### The search for a specified maximum zone-centre phonon frequency without LO shift among crystals of three elements

Which of 11 crystals of three elements has a maximum zone-centre phonon frequency without LO shift of 762.72 cm⁻¹, to within 20.00 cm⁻¹? To answer this, the maximum zone-centre phonon frequency without LO shift is calculated for one candidate at a time, with PBEsol in the unnamed code. For each candidate, the volume per atom is already known from previous calculations. These values are collected below.

```json
[
  {"candidate": "LaZnSi", "structure": "P6_3/mmc", "volume per atom (Å³)": 21.7},
  {"candidate": "TaNbSi2", "structure": "Heusler", "volume per atom (Å³)": 15.3},
  {"candidate": "BeGeN2", "structure": "I-42d", "volume per atom (Å³)": 9.2},
  {"candidate": "LaBiO4", "structure": "C2/c", "volume per atom (Å³)": 14.7},
  {"candidate": "ThFe2Si2", "structure": "I4/mmm", "volume per atom (Å³)": 15.2},
  {"candidate": "Ta6NbC7", "structure": "Immm", "volume per atom (Å³)": 10.9},
  {"candidate": "YAlO3", "structure": "R32", "volume per atom (Å³)": 11.3},
  {"candidate": "NbAl2Ru3", "structure": "P-3m1", "volume per atom (Å³)": 14.0},
  {"candidate": "W2SiGe", "structure": "P-6m2", "volume per atom (Å³)": 15.1},
  {"candidate": "VAlO3", "structure": "cubic perovskite", "volume per atom (Å³)": 9.2},
  {"candidate": "Sc6AlN7", "structure": "C2/m", "volume per atom (Å³)": 10.8}
]
```

Earlier results for crystals of three elements show that those with a larger volume per atom mostly have a lower maximum zone-centre phonon frequency without LO shift. This guides the choice of the next candidate.

For the first candidate, YAlO3, the maximum zone-centre phonon frequency without LO shift comes out at 694.66 cm⁻¹. The result is below the target. We therefore move to a smaller volume per atom and take Sc6AlN7 (10.8 Å³), which gives 666.93 cm⁻¹. This goes against the rule of thumb: Sc6AlN7 lies further from the target than before. Volume per atom is therefore not all that matters, and we carry on. Since the value falls short of the target, the next candidate should have a smaller volume per atom. This is BeGeN2, at 9.2 Å³, which yields 761.04 cm⁻¹. Since this agrees with 762.72 cm⁻¹, the crystal sought has been found, after three runs.